### Search among crystals that contain gallium for a given effective electron mass

Which of 12 crystals that contain gallium had an effective electron mass of 0.277 mₑ, to within 0.009 mₑ, was determined by calculating one candidate at a time with PBEsol in VASP. The band gap of each candidate was known from earlier calculations and is listed in the table below.

<table>
<tr><th>candidate</th><th>band gap (eV)</th></tr>
<tr><td>GaAl3N4 (Pm)</td><td>3.449</td></tr>
<tr><td>AlGa2N3 (R3)</td><td>2.569</td></tr>
<tr><td>Al5Ga3N8 (Cm)</td><td>3.211</td></tr>
<tr><td>Ga2CdGeN4 (I-4)</td><td>0.907</td></tr>
<tr><td>Ga2CuPSeS (C222_1)</td><td>0.340</td></tr>
<tr><td>Al4GaIn3O12 (R3)</td><td>2.673</td></tr>
<tr><td>Al2GaBN4 (Pm)</td><td>3.670</td></tr>
<tr><td>Li2Ga2TeSe3 (C2)</td><td>1.951</td></tr>
<tr><td>AlGa2P2N (Cm)</td><td>0.313</td></tr>
<tr><td>Al5GaPN5 (Cm)</td><td>1.524</td></tr>
<tr><td>Ga2InB2P5 (I-4m2)</td><td>0.364</td></tr>
<tr><td>Al3GaSbAs3 (Ima2)</td><td>0.474</td></tr>
</table>

Since earlier results for crystals that contain gallium had mostly paired a larger band gap with a larger effective electron mass, this relation was used to pick the next candidate.

First, AlGa2N3 was calculated, giving 0.219 mₑ.

The value lay below the target. GaAl3N4, with a larger band gap of 3.449 eV, was calculated next and gave 0.273 mₑ.

The result matched the target of 0.277 mₑ within the tolerance, so this crystal was the one sought.